We want to know at which biaxial strain in the (001) plane the in-plane stress of Pb4SeS3 (Cmmm) comes to -3.2 GPa, allowing 0.3 GPa either way. PBE calculations in the unnamed plane-wave code will tell us. You can only run the calculation at the following settings: -3, -1.5, +1.5 and +3 %.

Starting at +3 %, we obtain 2.6 GPa. At this point the result is too high, and more stretching needs more tensile stress. The search therefore continues with +1.5 %, which yields 1.4 GPa. Drawing a straight line through the last two results, we expect the target at about -4.2 %. We run at the closest available setting, -3 %, and get -3.2 GPa. This lies within the tolerance of the target, so no further runs are needed.